Crystals that contain tin: selection by volume per atom

Search among 13 crystals that contain tin for a volume per atom of 13.83 Å³ (tolerance 0.50 Å³). Each candidate run separately, r2SCAN in the unnamed plane-wave code.

Mean atomic mass of each candidate, already known:

```
candidate    structure  mean atomic mass (u)
ZrTiSn2O6          R3m                  47.3
InAg6Sn         P4/mmm                 110.1
LaAuSn          P6_3mc                 151.5
Zr2HfSnS2O6       Fmm2                  53.3
CuAu2Sn3          R-3c                 135.6
Ni7Cu4PdSn4       Pmmm                  77.9
InAu2Sn           P3m1                 156.9
SrSc2SnO6          R32                  39.2
BeSnSb2          I-42d                  92.8
InAg2Sn           P2/m                 112.3
Ni3CuSn2         P-6m2                  79.5
InCuSn2         P4/mmm                 103.9
Si6Ge5Sn          P31m                  54.2
```

For crystals that contain tin, earlier results give a trend: where the mean atomic mass is higher, the volume per atom is mostly larger. The choice of candidates follows this.

The first candidate, CuAu2Sn3, gives 21.62 Å³. Above target, so lower mean atomic mass next: Ni7Cu4PdSn4, mean atomic mass 77.9 u, gives 13.29 Å³. A line through the last two points gives mean atomic mass near 81.6 u. Ni3CuSn2, at 79.5 u, is nearest. Result 13.94 Å³. Accepted as the crystal looked for. Total: three runs.